Finding the pressure at which SrHfP2 (R-3m) reaches a given maximum zone-centre phonon frequency without LO shift

At which pressure does the maximum zone-centre phonon frequency without LO shift of SrHfP2 (R-3m) reach 329.76 cm⁻¹, within 0.40 cm⁻¹? Calculations with PBEsol in the unnamed plane-wave code answer this. We can run at 0, 0.5, 1, 1.5 and 2 GPa and at no other setting.

First result: 331.67 cm⁻¹, at 1.5 GPa. This exceeds the target, but a single run cannot show the direction. At 2 GPa, the second run yields 333.62 cm⁻¹. A straight line through the last two runs reaches the target near 1.01 GPa. The nearest available setting, 1 GPa, gives 329.68 cm⁻¹. That is within tolerance, so no further run is needed. The search took three runs.